At which share of Sc replaced by Al does the band gap of YSc5N6 (P2/m) reach 0.143 eV, within 0.050 eV? We answer this with PBE calculations in VASP 6.6.1. The workflow accepts only 0, 20, 60 and 100 % as settings, so the answer has to come from this list.

We start at 60 % and get 0.778 eV. The value is too high. With only one run we cannot tell the direction, so a second run at 0 % follows and gives 0.000 eV. The linear estimate from the last two runs points to about 11 %, so we run the nearest setting, 20 %, and get 0.232 eV. The search ends without a match. The neighbouring settings 0 % and 20 % bracket 0.143 eV, yet both results miss the tolerance. 20 % comes closest at 0.232 eV, and linear interpolation between the two puts the target at about 12 %.